For RuRe3 (Imm2), the goal is a density of 19.550 g/cm³ within 0.020 g/cm³, and the strain along [001] under uniaxial stress that gives it is sought through PBEsol calculations in VASP 6.6.1. Only the settings -3.6, -2.4, -1.2 and 0 % were available for the runs.

With the setting at 0 %, the first result is 19.240 g/cm³. It is known that stretching a crystal usually lowers its density. With the current value too low, this points to -2.4 %, and the result there is 19.448 g/cm³. A straight line through the last two runs reaches the target at about -3.6 %. The nearest available setting is -3.6 %, which gives 19.545 g/cm³. With this value inside the tolerance, the search stops after three runs.